NbN (NiAs type): setting the mean nearest-neighbour distance by adjusting the strain along [0001] under uniaxial stress

To find the strain along [0001] under uniaxial stress at which NbN (NiAs type) has a mean nearest-neighbour distance of 2.2115 Å (within 0.0009 Å), I did a series of PBEsol runs with VASP. I should mention that I'm limited to 0, +1, +2 and +3 %, and runs at any other setting aren't possible.

A first calculation at 0 % came out at 2.1931 Å. Because stretching a crystal usually moves its atoms apart, a value that is too low tells you which side of the range to search. I therefore went to +2 % and got 2.2050 Å. A straight line through the last two runs reaches the target at about +3.1 %. The nearest available setting is +3 %, which gave 2.2114 Å. That falls within the tolerance, so no further runs were needed.